The target is an ionisation energy of 6.9 eV, with a tolerance of 0.1 eV, among 10 films with (10-10) faces. Each candidate is calculated in turn with PBEsol in GPAW. From earlier calculations, the candidates have the following values of the band gap.

```json
[
  {"candidate": "AlF3(10-10)", "crystal structure": "R-3c", "film": "7.1 Å", "band gap (eV)": 6.056},
  {"candidate": "AlN(10-10)", "crystal structure": "wurtzite", "film": "8.1 Å", "band gap (eV)": 2.591},
  {"candidate": "Al2Ga3InSb6(10-10)", "crystal structure": "P31m", "film": "13.1 Å", "band gap (eV)": 0.740},
  {"candidate": "ZnBe3Cd2Te3Se3(10-10)", "crystal structure": "P31m", "film": "18.3 Å", "band gap (eV)": 1.526},
  {"candidate": "SiGe2Sn(10-10)", "crystal structure": "P6_3mc", "film": "10.7 Å, H-capped", "band gap (eV)": 0.393},
  {"candidate": "NaLi2H3(10-10)", "crystal structure": "P-3m1", "film": "13.1 Å", "band gap (eV)": 2.747},
  {"candidate": "ZnSe(10-10)", "crystal structure": "wurtzite", "film": "3.4 Å", "band gap (eV)": 2.287},
  {"candidate": "NaSnSb(10-10)", "crystal structure": "P6_3mc", "film": "3.7 Å", "band gap (eV)": 0.531},
  {"candidate": "BaCl2(10-10)", "crystal structure": "P-62m", "film": "13.9 Å", "band gap (eV)": 4.615},
  {"candidate": "Cd3Se2S(10-10)", "crystal structure": "P-3m1", "film": "6.8 Å", "band gap (eV)": 0.431}
]
```

For films with (10-10) faces, earlier results suggest that the ionisation energy is mostly higher where the band gap is larger. Candidates are chosen with this in mind.

1. Starting with NaSnSb(10-10), the calculation gives 4.6 eV.
2. Since the value is below the target, a candidate with a larger band gap is chosen: NaLi2H3(10-10), at 2.747 eV. Its result is 4.1 eV.
3. Contrary to the rule of thumb, NaLi2H3(10-10) took the value further from the target. Clearly band gap does not decide everything, and the search continues. With the result too low, AlF3(10-10) follows, having a larger band gap of 6.056 eV. It gives 9.7 eV.
4. Following a straight line through the previous two results, a band gap of about 4.402 eV should hit the target. The candidate nearest to that is BaCl2(10-10) (4.615 eV), giving 6.9 eV.

Here the search is complete. This is the crystal that matches 6.9 eV.